Search among crystals that contain molybdenum for a crystal with a prescribed formation energy

Among 11 crystals that contain molybdenum, one with a formation energy of −0.4751 eV/atom, within 0.0400 eV/atom, was sought. The formation energy was calculated for one candidate at a time with UPET at the PET-OMAD-S level.

The table below gives the previously known mean atomic mass of each candidate.

<table>
<tr><th>candidate</th><th>mean atomic mass (u)</th></tr>
<tr><td>Ti2MoCN2 (I4/mmm)</td><td>38.6</td></tr>
<tr><td>TaW6Mo (R-3m)</td><td>172.5</td></tr>
<tr><td>WMo5N6 (P-3m1)</td><td>62.3</td></tr>
<tr><td>WMo2 (P-3m1)</td><td>125.2</td></tr>
<tr><td>TaNbMo2 (Cmmm)</td><td>116.4</td></tr>
<tr><td>Hf2WMoSi8 (Cmm2)</td><td>71.8</td></tr>
<tr><td>MoSi2 (P6_222)</td><td>50.7</td></tr>
<tr><td>HfTi2MoSi4 (Pmmm)</td><td>60.3</td></tr>
<tr><td>TaWMoP3 (P3m1)</td><td>92.3</td></tr>
<tr><td>Nb2Mo (Fmmm)</td><td>93.9</td></tr>
<tr><td>TiMoN2 (P4/mmm)</td><td>43.0</td></tr>
</table>

Among crystals that contain molybdenum, a higher mean atomic mass has mostly been found together with a higher formation energy in earlier results. The choice of the next candidate is guided by this.

The first candidate was TiMoN2, for which a formation energy of −1.1028 eV/atom was obtained.

The value falls short of the target. Accordingly, Nb2Mo, whose mean atomic mass is higher at 93.9 u, was calculated next and yielded −0.0411 eV/atom.

Drawing a straight line through the previous two results pointed to a mean atomic mass of about 73.1 u. Among those left, Hf2WMoSi8 (71.8 u) was closest. Its result was −0.4598 eV/atom.

This crystal is therefore the one that was sought, and the search is ended.